## The biaxial strain in the (0001) plane at which Rb4TiPtBr12 (P-3m1) attains a given effective electron mass

Calculations with PBEsol in VASP 6.6.1 serve to find the biaxial strain in the (0001) plane at which the effective electron mass of Rb4TiPtBr12 (P-3m1) equals 0.73 mₑ within 0.01 mₑ. Runs could be performed at -1.6, -0.8, 0, +0.8 and +1.6 % and at no other settings.

The first run, at 0 %, gives 0.76 mₑ. This is too high, and a single run does not show which way to go, so a second run is made at +0.8 %. It gives 0.80 mₑ. By a linear estimate from the last two runs, the target lies at about -0.60 %. The nearest setting, -0.8 %, yields 0.73 mₑ. This falls within the tolerance, which concludes the search.